Calculations with PBEsol in CP2K were used to find the strain along [0001] under uniaxial stress giving LuSc2AlO6 (P-6m2) an effective hole mass of 1.32 mₑ, within 0.02 mₑ. The set of settings was fixed in advance at -3, -1.5, 0 and +1.5 %, so runs could be made at these values only.

The first run, at 0 %, gave 1.20 mₑ.
Too low so far. One run alone could not show the direction, and a second was made at -3 %, with 1.47 mₑ.
From the last two runs, a linear estimate pointed to about -1.3 %. At -1.5 %, the nearest setting available, the result was 1.32 mₑ.
With this the target was reached within the tolerance. The search took three runs in total.